The aim here is to find the biaxial strain in the (0001) plane at which Mg3Hg2SeS4 (R3m) has a strain normal to the plane of -2.02 %, within 0.20 %. The calculations use PW91 in SIESTA 5.4.2. The available runs cover -2, -1, +1 and +2 %, and nothing in between or beyond.

The search begins at -2 %, with a result of 1.94 %. So far the result is too high. We know that a crystal that is stretched in a plane usually gets thinner across it, so the search moves to +1 %. That run gives -0.98 %.

A linear estimate from the last two runs points to about +2.1 %. We use +2 %, the closest setting available, and get -2.07 %. It is within the tolerance, so the search is done after three runs.